### Tuning the band gap of ScPO4 (I-4) by biaxial strain in the (001) plane

The question is at which biaxial strain in the (001) plane the band gap of ScPO4 (I-4) reaches 5.05 eV, within 0.01 eV. Calculations with PBE in the unnamed code answer it. Runs are available only at 0, +0.8, +1.6 and +2.4 %.

Run one is at 0 % and gives 5.15 eV.

The starting setting was the most extreme one available. Its value exceeded the target. Settings on the far side do not exist, so the search moved the other way. With +1.6 %, the value is 5.05 eV. The target of 5.05 eV is reached within the tolerance. The search ends here after two runs.